Target: a minimum direct gap of 5.645 eV ± 0.010 eV for SiC (zinc blende). Runs with HSE06 in the unnamed code vary the biaxial strain in the (110) plane until the target is met. A prior relaxation with r2SCAN supplies the structures used here. Runs are possible only at 0, +0.5, +1 and +1.5 %.

The first run, at 0 %, gives 5.722 eV. The opening run takes an extreme setting. Its value comes out too high, so only the settings on one side stay in play. Next is +1 %, which gives 5.569 eV. A linear estimate places the target at about +0.50 %. Since +0.5 % is the nearest available setting, the next run uses it and gives 5.647 eV. The result is close enough to the target of 5.645 eV. The search stops here.